This search looks for the pressure at which the lattice parameter a of InSiPb (P6_3/mmc) hits 5.1393 Å to within 0.0020 Å, using r2SCAN as implemented in the unnamed plane-wave code. Only 0, 0.5, 1 and 1.5 GPa are available as settings for a run.

We start at 0.5 GPa and get 5.1675 Å. The value so far is too high. Since pressure usually shortens the lattice parameters, the next setting to try is 1.5 GPa, which gives 5.1399 Å. This is close enough to the target of 5.1393 Å, and the search stops after two runs.